### GeSnO4 (P2/c): adjusting the biaxial strain in the (100) plane to set the minimum direct gap

The question is at which biaxial strain in the (100) plane the minimum direct gap of GeSnO4 (P2/c) reaches 1.80 eV, within 0.02 eV. I answered it with PBEsol calculations in the unnamed plane-wave code. Calculations can only be done at -3.6, -2.4, -1.2 and 0 %.

Starting at 0 %, the result is 1.57 eV. The opening run was at the limit of the settings and gave too low a value. All other settings are therefore on the same side, and −1.2 % came next. It returned 1.71 eV. A straight line through the last two runs reaches the target at about −2.0 %. The nearest available setting is −2.4 %, which gives 1.81 eV. That meets the target within the tolerance, and the search ends there.